The search seeks, among 8 crystals that contain sulfur, one with a volume per atom of 15.4 Å³ to within 0.2 Å³, calculating each candidate in turn with AM05 in SIESTA. The candidates, with their known mean atomic mass:

| candidate | mean atomic mass (u) |
|---|---|
| TiSnS4 (Imma) | 49.1 |
| LaS (rock salt) | 85.5 |
| NbPbS2 (P6_3/mmc) | 91.1 |
| CdHgTeS (P3m1) | 118.2 |
| CaCd2S3 (Cmmm) | 60.2 |
| LiCu4S4 (P-3m1) | 43.3 |
| Ga2S3 (Imm2) | 47.1 |
| Cu2ZnSnS4 (I-4) | 54.9 |

The choice is guided by earlier results for crystals that contain sulfur, in which the volume per atom is mostly larger where the mean atomic mass is higher.

1. Cu2ZnSnS4 is taken first and gives 19.9 Å³.
2. The value is too high. Ga2S3 is calculated next, because its mean atomic mass of 47.1 u is lower. The result is 21.9 Å³.
3. Against the rule of thumb, Ga2S3 lies further from the target, a sign that mean atomic mass is not all that counts. To lower the result, LiCu4S4, with a lower mean atomic mass of 43.3 u, is calculated next: 15.3 Å³.

This meets the target of 15.4 Å³ within the tolerance, so the crystal is the one looked for.